This search covers 10 crystals with the Heusler structure that contain iridium. The goal is a volume per atom of 13.295 Å³, within 0.100 Å³. Candidates are calculated one at a time with PBEsol in VASP.

Each candidate comes with a known mean atomic mass. Here are the values.

```
candidate  mean atomic mass (u)
Al2PtIr                     110
Ga2CuIr                      99
MgIr2Si                     109
Ga2IrRu                     108
GaFe2Ir                      93
LiIn2Ir                     107
MgAlIr2                     109
Dy2NiIr                     144
FeIr2Sn                     140
LiZn2Ir                      82
```

We know something about crystals with the Heusler structure that contain iridium from earlier results. Their mean atomic mass and volume per atom mostly rise together. So a candidate with a higher mean atomic mass likely has a larger volume per atom.

First comes Al2PtIr. The calculated volume per atom is 13.894 Å³. This is too high. So we pick a crystal with a lower mean atomic mass: LiIn2Ir, with 107 u. It gives 16.744 Å³. LiIn2Ir did not behave as the rule of thumb predicts. Its result moved away from the target. The mean atomic mass is only a rough guide. We go on. We are above the target. Next is LiZn2Ir, with a lower mean atomic mass of 82 u. Its result is 13.229 Å³. LiZn2Ir meets the target with 13.229 Å³. The search took three runs.